This search goes through 11 crystals of space group R-3c looking for a band gap of 4.006 eV (tolerance 0.200 eV). Each candidate is calculated on its own, using PBE in ABINIT. Each candidate's formation energy is known from previous calculations and listed below.

\begin{tabular}{lr}
\hline
candidate & formation energy (eV/atom) \\
\hline
Ag2I3 & -0.25 \\
AlH3 & 0.00 \\
Al2S3 & -1.04 \\
LaAlO3 & -3.28 \\
TaAgO3 & -1.98 \\
Ag2Cl3 & -0.43 \\
Ag2Br3 & -0.35 \\
YGaO3 & -2.61 \\
AlInO3 & -2.15 \\
Al2O3 & -2.98 \\
AlBiO3 & -2.01 \\
\hline
\end{tabular}

In earlier results for crystals of space group R-3c, those with a higher formation energy mostly showed a smaller band gap. So we lean on the formation energy when choosing. We started with TaAgO3. Its band gap comes out at 1.972 eV. Below target. Next is LaAlO3, with a lower formation energy (−3.28 eV/atom). Result: 4.045 eV. This one fits 4.006 eV within the tolerance, so the search ends here after two runs.